Target volume per atom of AlGaInAs3 (P3m1): scan over strain along [11-20] under uniaxial stress

The task was to find the strain along [11-20] under uniaxial stress at which the volume per atom of AlGaInAs3 (P3m1) reached 24.73 Å³, within 0.01 Å³. This was answered with calculations using PBE+D3(BJ) in CP2K. Only the settings -0.75, 0, +0.75 and +1.5 % were accessible to the calculations.

We started at 0 %, which gave 24.83 Å³. The value at that point was too high. Since stretching a crystal usually gives it more volume, the next run used -0.75 %, which gave 24.73 Å³. This met the requirement, and no further runs were made.